The question was at which pressure the mean nearest-neighbour distance of AlP (zinc blende) reaches 2.31 Å, within 0.01 Å. It was answered by calculations with PBEsol in SIESTA. No runs can be made at settings other than 0, 2, 4, 6 and 8 GPa.

At 0 GPa, the first run gave 2.38 Å. So far the value is too high. The next setting, 4 GPa, was picked on the side indicated by the fact that pressure usually brings the atoms closer together, and it gave 2.34 Å. The direction was right but the step too short, so the search went on to 6 GPa, which gave 2.33 Å. By a linear estimate through the last two runs, about 10.0 GPa would be needed. At 8 GPa, the nearest setting available, 2.31 Å was obtained. The tolerance is met by this value, so the search was concluded.